The search covers 12 niobium vacancies. The goal is a defect formation energy of 4.7 eV within 0.2 eV, calculated for each candidate in turn with PBE+D3(BJ) in VASP 6.6.1. We start from known values. The next table gives the outward shift of the neighbours of each candidate from earlier work.

```
candidate	crystal structure	defect	mean outward shift of neighbours (Å)
NbWS4	Pmmn	Nb vacancy, cell of 23 atoms	0.03
NbTeSe	P-6m2	Nb vacancy (next to 6 Te), cell of 23 atoms	-0.01
NbSeS	P6_3mc	Nb vacancy, cell of 23 atoms	0.06
NbWTe2Se2	P3m1	Nb vacancy, cell of 23 atoms	-0.01
NbPBr	P-6m2	Nb vacancy (next to 6 P), −0.75% biaxial strain in the (0001) plane, cell of 23 atoms	-0.56
NbS2Cl2	C2/m	Nb vacancy, cell of 29 atoms	-0.01
Nb2SeS3	P-6m2	Nb vacancy (site 1 of 3), cell of 35 atoms	-0.09
Nb2TeS3	P3m1	Nb vacancy (6-fold site), cell of 23 atoms	0.08
TaNb3S8	P2/m	Nb vacancy (site 3 of 3), cell of 23 atoms	-0.07
NbMoS4	Pmma	Nb vacancy, cell of 23 atoms	0.03
NbS2	CdI2 type	Nb vacancy, +1% biaxial strain in the (0001) plane, cell of 26 atoms	-0.03
NbMoSe4	P-6m2	Nb vacancy, cell of 23 atoms	0.01
```

Earlier results for niobium vacancies show that a larger outward shift of the neighbours mostly goes with a higher defect formation energy. We use this to choose the next candidate.

The first candidate is the Nb vacancy in NbTeSe, and its defect formation energy comes out as 2.3 eV. To raise the value, you take the Nb vacancy in Nb2TeS3, with a larger outward shift of the neighbours (0.08 Å), and obtain 5.9 eV. A linear estimate from the last two results points to an outward shift of the neighbours near 0.05 Å. The closest remaining candidate is the Nb vacancy in NbSeS (0.06 Å), which yields 4.6 eV. That matches the target of 4.7 eV, and the search ends after three runs.